Out of 11 crystals that contain indium, we look for one with a band gap of 4.3 eV, within 0.1 eV, and compute the band gap one candidate at a time with PBEsol in ABINIT 10.8.3.

The table gives the mean atomic mass of each candidate, which we know from the start:

| candidate | mean atomic mass (u) |
|---|---|
| InH3NF3 (Aem2) | 23.6 |
| In4Sb2AsP (P3m1) | 101.1 |
| AlGaIn3P5 (Imm2) | 59.6 |
| Nb2InC (P6_3/mmc) | 78.2 |
| Mg3InC (Pm-3m) | 39.9 |
| AlGaIn2N4 (Ama2) | 47.8 |
| ScInN2 (P-6m2) | 46.9 |
| In6SbP5 (P3m1) | 80.5 |
| Al2InN3 (I-4m2) | 35.1 |
| AlGaIn2N4 (P3m1) | 47.8 |
| ScInN2 (R-3m) | 46.9 |

For crystals that contain indium, earlier results tell us something useful: when the mean atomic mass is higher, the band gap is mostly smaller. So we let the mean atomic mass steer the search. We begin with AlGaIn3P5 and get 1.1 eV. Too low. We move to a lower mean atomic mass and take InH3NF3, whose mean atomic mass is 23.6 u. It gives 4.3 eV. This crystal meets 4.3 eV, and we need to look no further.